This section looks at the maximum zone-centre phonon frequency without LO shift of Ga3InSe3S (P3m1). We look for the biaxial strain in the (0001) plane where it equals 313.06 cm⁻¹, within 1.00 cm⁻¹. All runs use PBE+D3(BJ) in VASP 6.6.1. Only the following settings are possible for the runs: -2, -1, 0, +1 and +2 %.

At -1 %, the first run gives 320.58 cm⁻¹.

The result is too high. One run is not enough to show the direction. So we also run at 0 %, which gives 313.50 cm⁻¹. This is within the tolerance, and the search is finished.